The question addressed here is which shear strain between [100] and [001] gives Al4SeC2S (I-4) a mean nearest-neighbour distance of 2.0659 Å, to within 0.0007 Å. Runs are carried out with r2SCAN in the unnamed code. Calculations can be run only at the following settings: 0, +1.8, +3.6 and +5.4 %.

The first run, at +1.8 %, gives 2.0755 Å.

That is too high, but which way to go is not yet known from one run. A trial at +5.4 % gives 2.0657 Å. That lies within tolerance of the target of 2.0659 Å, and the search stops after two runs.